Exercise: find the pressure for which the lattice parameter a of Ba2TiSnO6 (Fm-3m) equals 8.0863 Å to within 0.0070 Å. We use PET-OMat-S, as implemented in UPET. The allowed settings are 0, 2, 4, 6 and 8 GPa, and no others.

Step 1: run at 6 GPa. The value is 8.1193 Å. The value so far is too high. We know that pressure usually shortens the lattice parameters. This tells us which side to search. The next setting is 8 GPa, and it gives 8.0892 Å. That is close enough to 8.0863 Å. No further run is needed.